We want to find the biaxial strain in the (0001) plane at which the mean nearest-neighbour distance of BaCu4As2 (R-3m) comes to 2.5493 Å, to within 0.0009 Å, and use PBEsol calculations in VASP 6.6.1 for this purpose. It is worth keeping in mind that the runs are limited to a fixed set of settings, namely -1.6, -0.8, 0, +0.8 and +1.6 %.

A first calculation at +0.8 % yields 2.5554 Å. As stretching a crystal usually moves its atoms apart, and the present value is too high, the search moves towards −0.8 %. With this setting we obtain 2.5497 Å. This agrees with the target within the tolerance, which concludes the search.